Which share of Hf replaced by Ti gives ZrHf3TeSe7 (single layer) a formation energy of −1.2966 eV/atom within 0.0090 eV/atom? Calculations with MACE-MPA-0 in MACE 0.3.16 answer this. Runs are restricted to 0, 33.3, 66.7 and 100 %, with no intermediate settings possible.

Starting from 66.7 % gives −1.1688 eV/atom. The result is above the target. A run at 33.3 % shows which way to move, giving −1.2300 eV/atom.

The change was in the right direction but too small, so the next run is at 0 %. It gives −1.2962 eV/atom. With −1.2962 eV/atom at 0 %, the target of −1.2966 eV/atom is reached in three runs.